Calculations with SevenNet-0 in SevenNet 0.13.0 are used to determine the biaxial strain in the (010) plane at which WMoSi4 (P2) reaches an in-plane stress of 3.228 GPa, allowing a deviation of 0.400 GPa. Calculations are available only at -1.6, -0.8, +0.8 and +1.6 %, so the answer can be given only in terms of these settings.

At -1.6 %, the initial run produces -3.755 GPa. The value obtained so far is too low, and since more stretching needs more tensile stress, the next run was placed at -0.8 %, which gave -1.803 GPa. The last two runs, joined by a straight line, suggest that the target lies at about +1.26 %. The next run therefore uses +1.6 %, the nearest setting available, and gives 3.461 GPa. No further calculation is required, as this result already lies within the tolerance.

The table below summarises these runs, each listed in its place in the sequence of the work.

```
strain (%),in-plane stress (GPa)
-1.6,-3.755
-0.8,-1.803
1.6,3.461
```